The aim is to find the strain along [001] under uniaxial stress that brings the density of CaSe (rock salt) to 3.824 g/cm³, to within 0.005 g/cm³. Each run is a calculation with MACE-MPA-0+D3(BJ) in MACE 0.3.16. Calculations are available only at 0, +1, +2 and +3 %.

Starting at +2 %, the result is 3.813 g/cm³. The value found up to this point is too low. Stretching a crystal usually lowers its density, so the search moves to 0 %, where the result is 3.867 g/cm³. The results at 0 % and +2 % bracket the target. The next setting, +1 %, lies between them and gives 3.840 g/cm³. Neither +1 % nor +2 % gives a result within the tolerance, even though they are neighbours and the target of 3.824 g/cm³ lies between their results. The closer one is +2 %, at 3.813 g/cm³. A straight-line estimate puts the target at about +1.6 %.